Here is how I found the biaxial strain in the (0001) plane at which TaWTeSe3 (P3m1) has a density of 8.69 g/cm³, to within 0.03 g/cm³. All runs were done with rev-vdW-DF2 in VASP. I should add that I can only run the calculations at -2.4, -1.2, 0, +1.2 and +2.4 % and at nothing in between.

My starting point was −1.2 %, and the result there was 9.16 g/cm³.

The value so far was too high, and since stretching a crystal usually lowers its density, the next setting had to lie on the side that corrects this. I chose +1.2 %, which gave 8.83 g/cm³.

A linear estimate from the last two runs gives roughly +2.2 %, and since +2.4 % is the nearest available setting, I ran that and obtained 8.67 g/cm³.

Since this lies within the tolerance, the search was complete after three runs.